This section searches 9 crystals that contain lead for one with a density of states near the Fermi level of 0.280 states/eV per atom, within 0.020 states/eV per atom, calculating one candidate at a time with AM05 in VASP. For each candidate, earlier calculations provide the mean nearest-neighbour distance:

```json
[
  {"candidate": "CuPbH4", "structure": "P4/mmm", "mean nearest-neighbour distance (Å)": 1.8425},
  {"candidate": "YPb3", "structure": "Cu3Au type", "mean nearest-neighbour distance (Å)": 3.4024},
  {"candidate": "BePbS2", "structure": "R-3m", "mean nearest-neighbour distance (Å)": 2.5204},
  {"candidate": "Ir3Pb", "structure": "Cu3Au type", "mean nearest-neighbour distance (Å)": 2.8200},
  {"candidate": "Rh3Pb2Se2", "structure": "R-3m", "mean nearest-neighbour distance (Å)": 2.5442},
  {"candidate": "Cd3Pb3B2C2", "structure": "P-6m2", "mean nearest-neighbour distance (Å)": 2.3870},
  {"candidate": "Ca6PbBiN2", "structure": "Fm-3m", "mean nearest-neighbour distance (Å)": 2.6359},
  {"candidate": "BaPbP", "structure": "P-6m2", "mean nearest-neighbour distance (Å)": 3.0882},
  {"candidate": "HgPdPb4", "structure": "I422", "mean nearest-neighbour distance (Å)": 3.0173}
]
```

Among crystals that contain lead, a larger mean nearest-neighbour distance has mostly gone with a higher density of states near the Fermi level in earlier results, and the search uses this as a guide.

For Ca6PbBiN2, the first candidate, the result is 0.465 states/eV per atom. The next candidate, Cd3Pb3B2C2, has a smaller mean nearest-neighbour distance (2.3870 Å), as the last result was too high. It gives 0.404 states/eV per atom. Linear estimate from the last two results: a mean nearest-neighbour distance of about 1.8810 Å. Nearest among those left is CuPbH4 with 1.8425 Å. Its result is 0.205 states/eV per atom. After three runs, the search ends without a match. The results and the guiding rule place the mean nearest-neighbour distance of the wanted crystal between 1.8425 Å and 2.3870 Å, but no candidate not yet tried lies in that interval. Closest result: CuPbH4, with 0.205 states/eV per atom.